**A survey of crystals that contain aluminium for a chosen bulk modulus**

We seek, among 11 crystals that contain aluminium, a crystal whose bulk modulus equals 170.61 GPa to within 4.00 GPa, calculating the bulk modulus of each candidate in turn with Quantum ESPRESSO 7.5 using PBE. Previous calculations have established the formation energy for each candidate, and the table that follows gathers these results.

\begin{tabular}{lrr}
\hline
candidate & structure & formation energy (eV/atom) \\
\hline
AlB2SbP2 & P3m1 & -0.04 \\
Ba2AlSbO6 & P4/mmm & -2.33 \\
ZnAlInS4 & R3m & -0.74 \\
AlGaIn2As4 & Pmm2 & -0.31 \\
Al3Ni & Cu3Au type & -0.21 \\
Al2CuRh & P4/mmm & -0.64 \\
Ca2NbAlO6 & P4/mmm & -2.91 \\
Al3InN4 & Cmmm & -0.68 \\
Li2AlGaO4 & C2/m & -2.31 \\
MnAl & P4/mmm & -0.27 \\
YAl2InN4 & P-42m & -0.89 \\
\hline
\end{tabular}

For crystals that contain aluminium, earlier results show that the formation energy and the bulk modulus mostly move in opposite directions, with a higher formation energy usually coinciding with a lower bulk modulus, and the search made use of this.

Beginning with ZnAlInS4, one obtains a bulk modulus of 73.95 GPa. As the result falls short of the target, the search turns to a crystal with a lower formation energy, namely Ba2AlSbO6 (−2.33 eV/atom), and obtains 135.00 GPa. Since the target is undershot, the next candidate is Ca2NbAlO6, whose formation energy is lower at −2.91 eV/atom, and it returns 171.28 GPa. This crystal is therefore the one that was sought, and the search ended there.